Search over biaxial strain in the (0001) plane for a target effective electron mass in Hf3SnS8 (P-3m1)

At which biaxial strain in the (0001) plane does the effective electron mass of Hf3SnS8 (P-3m1) come to 0.538 mₑ, within 0.005 mₑ? Calculations with PBE+D3(BJ) in VASP 6.6.1 are used to answer this. Only the settings 0, +1, +2 and +3 % were available for the runs.

The search begins at +3 %, with a result of 0.615 mₑ. With the first setting already at the limit of the range and its result too high, every remaining candidate lies on one side. Next in line is +1 %, with a result of 0.540 mₑ. Here the target of 0.538 mₑ is met within the tolerance, after two runs in total.